The question is which share of Au replaced by Ag gives Au (P6_3/mmc) a maximum zone-centre vibration frequency of 126.71 cm⁻¹, within 4.00 cm⁻¹. It is answered by calculations with EAM, carried out in LAMMPS. Calculations are available only at the following settings: 0, 25, 50 and 75 %.

At 75 %, the first run yields 161.90 cm⁻¹. With the first value too high at an end of the available range, all remaining settings lie on one side of it. Next comes 25 %, at which the result is 140.10 cm⁻¹. The last step went the right way but not far enough, so the next run is at 0 %. It gives 119.01 cm⁻¹. Between the adjacent settings 0 % and 25 % the result passes through the target of 126.71 cm⁻¹, but neither value is within the tolerance, so no setting is found. Of the two, 0 % comes closest, at 119.01 cm⁻¹. By linear interpolation the target corresponds to approximately 9 %.

The complete record of these runs follows, arranged in the order in which they were performed.

\begin{tabular}{lr}
\hline
share replaced (\%) & max. vibration at Γ (cm⁻¹) \\
\hline
75 & 161.90 \\
25 & 140.10 \\
0 & 119.01 \\
\hline
\end{tabular}